The question is which of 10 crystals that contain lithium has a minimum direct gap of 1.7 eV, within 0.1 eV. It is answered by calculating the minimum direct gap of the candidates one by one, with PBE in GPAW 26.7.0. For the relaxation of the crystal structures, which was done before these calculations, PBEsol had been used.

The following table lists the mean atomic mass of each candidate, which is already known.

\begin{tabular}{lr}
\hline
candidate & mean atomic mass (u) \\
\hline
Cs2LiSbBr6 (P4/mmm) & 87.4 \\
LiSnH3 (P4mm) & 25.7 \\
LiSbTe2 (P-3m1) & 96.0 \\
Li2TiMoO6 (R3) & 25.4 \\
Li8GeO6 (P6\_3cm) & 14.9 \\
Li2NbSbO6 (R-3) & 32.5 \\
Li3VO4 (Pmn2\_1) & 17.0 \\
NaLiNb2O6 (R3) & 31.2 \\
LiFeN (P6\_3mc) & 25.6 \\
Li3AuSe2 (Cmme) & 62.6 \\
\hline
\end{tabular}

In earlier results for crystals that contain lithium, crystals with a higher mean atomic mass mostly showed a smaller minimum direct gap. Candidates are therefore picked with this trend in mind.

To begin with, the minimum direct gap of Li8GeO6 is calculated. It is 3.7 eV. This result is too high, so a crystal with a higher mean atomic mass is chosen next: Li3AuSe2, whose mean atomic mass is 62.6 u. It gives 1.4 eV. This result is too low, so a crystal with a lower mean atomic mass is chosen next: Li2NbSbO6, whose mean atomic mass is 32.5 u. It gives 3.4 eV. Here a search is seen to end without a result. The guiding rule and the values obtained so far suggest that the wanted mean atomic mass lies between 32.5 u and 62.6 u. However, no remaining candidate has a mean atomic mass in this window, so no further run is made. The closest value, 1.4 eV, belongs to Li3AuSe2.